## Search over pressure for a target lattice parameter a in TiBiO3 (cubic perovskite)

At which pressure does the lattice parameter a of TiBiO3 (cubic perovskite) reach 3.8840 Å, within 0.0020 Å? Calculations with PBEsol in VASP answer this question. For this search, the permitted settings are 0, 2, 4 and 6 GPa and no others.

The search begins at 0 GPa, which gives 3.9218 Å. It is known that pressure usually shortens the lattice parameters. As the current value is too high, the next setting is 2 GPa, and it gives 3.9085 Å. From a linear estimate through the last two runs, the target lies at about 5.7 GPa. The closest setting, 6 GPa, gives 3.8839 Å. The target of 3.8840 Å is met within the tolerance, and no further runs are needed.